### Which share of Cl replaced by Br gives Cs2SnCl6 (Fm-3m) the wanted band gap

Problem: at which share of Cl replaced by Br does the band gap of Cs2SnCl6 (Fm-3m) reach 1.32 eV, within 0.04 eV? I answer this with PBEsol calculations in VASP 6.6.1. The settings available to me are 0, 16.7, 50, 83.3 and 100 %, and nothing in between.

My first calculation is at 0 %, and the result is 2.61 eV. Starting from the extreme setting gave a value that is too high, so I move inward to 50 %. The result is 1.64 eV. That moved toward the target but fell short. I continue to 100 % and get 1.26 eV. Between 50 % and 100 % the result passes the target, so my next run is at 83.3 %. It yields 1.35 eV. That is close enough to the target of 1.32 eV, and I stop.